We search 10 crystals that contain lanthanum for a crystal with a volume per atom of 15.54 Å³, accepting deviations up to 0.30 Å³. Each candidate is calculated separately with MACE-MPA-0 in MACE 0.3.16. To guide the search, we use the mean atomic mass, which is known for each candidate and is shown below.

```
candidate,structure,mean atomic mass (u)
La2HfN2O2,P-6m2,73.76
CaLa2SiO6,R-3,44.20
LaAgPbTeO6,F-43m,67.76
LaAlGe,I4_1md,79.51
LaRu2Si2,I4/mmm,79.44
LaRh2Ge2,I4/mmm,98.00
La2Ti2TeO5,P4/mmm,58.11
LiLaSn2O6,P4/mmm,47.93
LaTiPt2,Heusler,144.23
RbSrLaWO6,F-43m,59.18
```

Since earlier results for crystals that contain lanthanum show a larger volume per atom mostly accompanying a higher mean atomic mass, this relation serves as a guide in the search. The calculation for LiLaSn2O6, the first candidate, yields 13.48 Å³. Because the last result is too low, we move to LaAgPbTeO6, whose mean atomic mass of 67.76 u is higher. The calculation yields 14.63 Å³. The straight line through the last two results hits the target near 83.45 u in mean atomic mass. Of the crystals left, LaAlGe is nearest, with 79.51 u. It comes out at 23.62 Å³. By a straight line through the last two results, the target lies near a mean atomic mass of 68.95 u. La2HfN2O2 comes closest among the rest (73.76 u) and gives 16.39 Å³. In total, four runs were carried out, and the search ends without locating the wanted crystal. From the trend in the results and the guiding rule, its mean atomic mass ought to lie between 67.76 u and 73.76 u, but the remaining candidates all fall outside this window. The nearest value found belongs to La2HfN2O2 and amounts to 16.39 Å³.